Calculations with PBEsol, performed in VASP 6.6.1, are used to locate the biaxial strain in the (100) plane at which YTaO4 (P2/c) has an effective hole mass of 1.77 mₑ, within 0.01 mₑ. Calculations are available only at the following settings: -3, -1.5, 0, +1.5 and +3 %.

The first run, at -3 %, gives 1.74 mₑ. The search began at the very edge of the available settings, and that first result fell short. The next step was therefore 0 %, and it produced 1.83 mₑ. Drawing a straight line through the last two points places the target near -2.0 %. The run is made at -1.5 %, the nearest possible setting, and returns 1.77 mₑ. The result falls within the tolerance, which concludes the search.